The task is to find the biaxial strain in the (0001) plane that gives GeSn2C (R3m) a volume per atom of 22.421 Å³, to within 0.030 Å³. The runs use MACE-MPA-0 in MACE 0.3.16. Calculations are available only at the following settings: 0, +0.75, +1.5 and +2.25 %.

A first calculation at +2.25 % yields 22.808 Å³. The value so far is too high. Since stretching a crystal usually gives it more volume, the next run moves to +1.5 %, which gives 22.605 Å³. Drawing a straight line through the last two results puts the target near +0.82 %. At the nearest setting, +0.75 %, the result is 22.413 Å³. That falls within the tolerance, which ends the search. It took three runs in total.